Which of 14 crystals that contain nitrogen has a minimum direct gap of 2.0 eV, within 0.1 eV? The minimum direct gap is calculated for one candidate at a time with HSE06 in VASP 6.6.1. Before these calculations, the structures were relaxed with r2SCAN.

The table lists the known mean atomic mass of every candidate.

\begin{tabular}{lrr}
\hline
candidate & structure & mean atomic mass (u) \\
\hline
LaZrNO2 & I2\_12\_12\_1 & 55 \\
Zr3Si3N8 & P-6 & 34 \\
LuScIn2N4 & P2/m & 63 \\
LaN & rock salt & 76 \\
YSc3In2N6 & Amm2 & 45 \\
GaB2N3 & P3m1 & 22 \\
Ga2In5N7 & R3m & 58 \\
B4PN3 & Pm & 15 \\
La2TiS2N2 & P-6m2 & 60 \\
Sc2AlInN4 & C2/m & 36 \\
AlIn2N3 & Imm2 & 50 \\
ScIn5N6 & P-4m2 & 59 \\
TaNbN2 & Cm & 75 \\
CuTeCN & P6\_3mc & 54 \\
\hline
\end{tabular}

Earlier calculations on crystals that contain nitrogen show mean atomic masses and minimum direct gaps mostly moving in opposite directions: a higher mean atomic mass tends to come with a smaller minimum direct gap. The search relies on this.

The search starts with LaN, which yields 0.8 eV.

This is too low, so the next candidate has a lower mean atomic mass: Ga2In5N7, at 58 u. It gives 0.9 eV.

To raise the value, the next choice has a lower mean atomic mass: Sc2AlInN4, with 36 u, giving 2.9 eV.

Drawing a straight line through the last two points gives a mean atomic mass of about 46 u for the target. YSc3In2N6, with 45 u, is the nearest remaining candidate and gives 2.0 eV.

This crystal is the one that was looked for, so the search ends after four runs.